Calculations with PBE in VASP were used to find the strain along [1-100] under uniaxial stress at which Cs3BiSbBr9 (P3m1) has a uniaxial stress of -0.295 GPa, within 0.030 GPa. Only the settings -2.4, -1.2, +1.2 and +2.4 % can be computed.

A first calculation at +2.4 % yielded 0.229 GPa. So far the result is too high. It is known that more stretching needs more tensile stress. The search therefore moves to +1.2 %. There the value is 0.123 GPa.

The last two runs define a straight line that meets the target at roughly -3.5 %. The nearest setting we could use was -2.4 %, and it gave -0.279 GPa. The target of -0.295 GPa was met at -2.4 %, with -0.279 GPa, after three runs.